This entry determines the share of P replaced by Sb at which the volume per atom of GaP (zinc blende) reaches 20.26 Å³, within 0.40 Å³, using r2SCAN+D3(BJ)-ATM calculations in the unnamed code. The data cover the settings 0, 12.5, 50, 87.5 and 100 % and no others.

A first calculation at 12.5 % returns 21.02 Å³. This is too high. A single run does not show which way to go, so a second run is made at 50 %. It gives 24.01 Å³. Drawing a straight line through the two latest results puts the target near 3 %. At 0 %, the nearest setting, the result is 20.04 Å³. The search is complete after three runs, since the result lies within the tolerance.